### Searching crystals of space group Pmn2_1 for a given maximum zone-centre phonon frequency without LO shift

Which of 12 crystals of space group Pmn2_1 has a maximum zone-centre phonon frequency without LO shift of 364 cm⁻¹, within 20 cm⁻¹? I calculate the maximum zone-centre phonon frequency without LO shift with PET-MAD-S 1.6 in UPET 0.3.1, one candidate at a time.

From earlier calculations I already know the mean nearest-neighbour distance of every candidate:

| candidate | mean nearest-neighbour distance (Å) |
|---|---|
| Al2SeS | 2.369 |
| Ag2PdSn | 2.846 |
| CdPbTe2 | 3.043 |
| ZnAg2SnS4 | 2.398 |
| PdPtSi2 | 2.430 |
| HfWCN | 2.210 |
| ZrTiSi2 | 2.528 |
| InCuSe2 | 2.459 |
| OsBiP | 2.470 |
| OsSbP | 2.447 |
| Li2AlAuN2 | 2.020 |
| TaWCN | 2.193 |

To pick candidates, I rely on what earlier results show for crystals of space group Pmn2_1: those with a larger mean nearest-neighbour distance mostly have a lower maximum zone-centre phonon frequency without LO shift.

The first candidate is OsSbP, and its maximum zone-centre phonon frequency without LO shift comes out as 431 cm⁻¹. The result is above the target. I therefore choose ZrTiSi2, with a larger mean nearest-neighbour distance of 2.528 Å, and get 418 cm⁻¹. The last two results, joined by a straight line, point to a mean nearest-neighbour distance of about 2.864 Å. I pick Ag2PdSn, the nearest remaining candidate with 2.846 Å, which gives 165 cm⁻¹. After three runs, I have not found the crystal I am looking for. The results so far and the rule that guided the search put its mean nearest-neighbour distance between 2.528 Å and 2.846 Å, but none of the candidates I have not yet tried falls in that range. The closest result was for ZrTiSi2, at 418 cm⁻¹.